# Finding the pressure that gives NaCl (rock salt) a target band gap

The aim of this search is to find the pressure at which the band gap of NaCl (rock salt) reaches 5.3 eV, within 0.1 eV. Each run is a PBEsol calculation in SIESTA. No run can be made at settings other than 0, 2, 4 and 6 GPa.

At 4 GPa, the first calculation gives 5.6 eV. The value is too high. Since one run alone does not tell which direction lowers it, a second run follows at 0 GPa, giving 5.1 eV. From the last two runs, a linear estimate puts the target at about 1.6 GPa. The run is made at 2 GPa, the nearest available setting, and gives 5.3 eV. The search is complete after three runs, because this value is within the tolerance.